**Which biaxial strain in the (111) plane gives LiF (rock salt) the wanted band gap**

The band gap of LiF (rock salt) was to be brought to 14.34 eV, within 0.03 eV, by choosing the biaxial strain in the (111) plane. Each run used G0W0@LDA in ABINIT. Before these calculations, the structures were relaxed with PBEsol. Runs were possible only at -2, -1, 0, +1 and +2 %.

The search started at +1 %, which gave 13.86 eV. Too low, but one point did not fix the direction. A second run at +2 % gave 13.65 eV. A straight line through the last two runs reached the target at about −1.3 %. The nearest available setting, −1 %, gave 14.21 eV. A straight line through the two latest runs gave about −1.7 % for the target, so the next run was at −2 %, the closest available. It gave 14.35 eV. The result fell inside the tolerance, so no further runs were made. The search took four runs.